Finding the biaxial strain in the (001) plane at which Sr2SnPbO6 (C2/m) reaches the wanted minimum direct gap

The task is to find the biaxial strain in the (001) plane giving Sr2SnPbO6 (C2/m) a minimum direct gap of 1.768 eV, to within 0.020 eV. Runs are done with HSE06@PBE in GPAW. Structures come from an earlier relaxation with PBE. Calculations can be run at 0, +1.5, +3 and +4.5 % and at no other settings.

The first result, at +4.5 %, is 1.516 eV. Since the first run, at an extreme setting, came out too low, settings on only one side are left. Next: +1.5 %, giving 1.768 eV. This is within tolerance of the target, so the search ends.